Calculations with rev-vdW-DF2 in VASP 6.6.1, made one candidate at a time, are used to find which of 13 crystals that contain molybdenum reaches a mean nearest-neighbour distance of 2.610 Å, within 0.020 Å.

For every candidate, the mean atomic mass is known in advance:

```
candidate	structure	mean atomic mass (u)
Nb2Mo2Se7S	P3m1	80.2
Zr2Mo3Sn2C3	P3m1	74.4
NbMoTe2SeS	P3m1	92.5
Mo2GePbTe6	R3	123.7
Pt2MoTe3Se3	P3m1	122.9
CdWMoO6	P-42_1m	54.2
TiWMo2Se8	Pmm2	87.9
TiMoTe4	P-6m2	109.0
Mo2TeS3	Pmn2_1	69.3
HfMoTe2S2	P-6m2	99.0
NbW2Mo3Se6S6	P-62m	78.6
W3MoTe8	P-6m2	139.0
TiMoSe2S2	P-6m2	61.0
```

Earlier results for crystals that contain molybdenum show that those with a higher mean atomic mass mostly have a larger mean nearest-neighbour distance as well, which helps to guide the choice.

We start with TiMoTe4, which gives 2.756 Å.

Too high, so we turn to a lower mean atomic mass, choosing TiWMo2Se8 (87.9 u), which gives 2.541 Å.

A straight line through the last two points suggests a mean atomic mass near 94.7 u. Of those left, NbMoTe2SeS (92.5 u) comes closest, and yields 2.602 Å.

This is the crystal being sought, so the search ends here.